For SiGeAs2O (Cc), the task is to find the biaxial strain in the (100) plane at which the band gap comes to 0.644 eV, give or take 0.010 eV. The runs were done with PBEsol in GPAW 26.7.0. One thing to be aware of is that the setting cannot be varied freely. Runs are possible at -3.6, -2.4, -1.2 and 0 % and at no other values.

The first run, at -1.2 %, gives 0.620 eV. That lies below the target, and from one run there is no way to know the right direction. So I checked -2.4 %, and it gives 0.548 eV. That step went the wrong way, so the next run is at 0 %, on the other side. It gives 0.684 eV. Neither -1.2 % nor 0 % gives a value within the tolerance, although the target of 0.644 eV lies between their results and they are adjacent settings. The closest is -1.2 %, with 0.620 eV. A linear estimate places the target at about -0.8 %.